The task is to find the strain along [110] under uniaxial stress that brings the band gap of CaC2 (I4/mmm) to 3.315 eV within 0.010 eV. To this end, calculations were performed with PBE0@PBE in GPAW 26.7.0. Structural relaxation had been carried out in advance with r2SCAN, and the resulting geometries were used as given. The available settings are limited to -3, -1.5, 0, +1.5 and +3 %, and calculations at intermediate values are not possible.

The initial run was made at 0 % and produced 3.340 eV. The result lies above the target. Since one run alone does not indicate the direction of change, a further calculation was performed at −1.5 %. It gave 3.275 eV. The available settings do not permit a result within the tolerance. The results for −1.5 % and 0 %, which are adjacent, bracket the target of 3.315 eV without either falling inside the tolerance. The setting 0 % comes nearest, with 3.340 eV, and linear interpolation gives an estimate of about −0.6 % for the target.